Which of 14 point defects in crystals that contain aluminium has a maximum gap near the Fermi level of 0.98 eV, within 0.10 eV? To find out, we calculate the maximum gap near the Fermi level of one candidate after another with PBE in VASP.

Previous calculations have established the distance to the site's neighbours of each candidate. These values are collected here.

\begin{tabular}{lrrr}
\hline
candidate & crystal structure & defect & mean distance to neighbours (Å) \\
\hline
YScAl4N6 & Cm & 5.56\% C & 1.989 \\
AlInO3 & Cm & Zr-doped, cell of 30 atoms & 2.153 \\
Al4Sb2AsP & P-42m & Mg-doped, cell of 32 atoms & 2.677 \\
Y2Sc2AlN5 & Cm & 10\% Pb & 2.488 \\
ScTa2AlO8 & Imm2 & N-doped, cell of 36 atoms & 2.062 \\
MgAlGaO4 & R3m & Hf-doped, cell of 28 atoms & 2.136 \\
LaYScAlO6 & R3 & Sr-doped, cell of 40 atoms & 2.450 \\
AlInAsP & Pmm2 & 25\% S, −1.5\% biaxial strain in the (001) plane & 2.557 \\
ZnAl6SnN8 & Pm & O-doped, cell of 32 atoms & 2.044 \\
Al3GaO6 & R3 & 8.33\% Si & 1.826 \\
Al2SbAs & P-4m2 & Sn-doped, cell of 32 atoms & 2.802 \\
GaAl3As4 & Pm & Si-doped, cell of 32 atoms & 2.439 \\
AlGaIn2O6 & P-6m2 & Cd-doped, cell of 30 atoms & 2.302 \\
AlP & Imm2 & Te-doped, +0.8\% biaxial strain in the (110) plane, cell of 32 atoms & 2.707 \\
\hline
\end{tabular}

Earlier results for point defects in crystals that contain aluminium show that those with a larger distance to the site's neighbours mostly have a smaller maximum gap near the Fermi level. This guides the choice of the next candidate.

We start with Cd-doped AlGaIn2O6, which gives 1.53 eV. This is too high, so a crystal with a larger distance to the site's neighbours is next: Si-doped GaAl3As4, whose distance to the site's neighbours is 2.439 Å. It gives 0.90 eV. This crystal is the one sought, and the search ends with two runs in total.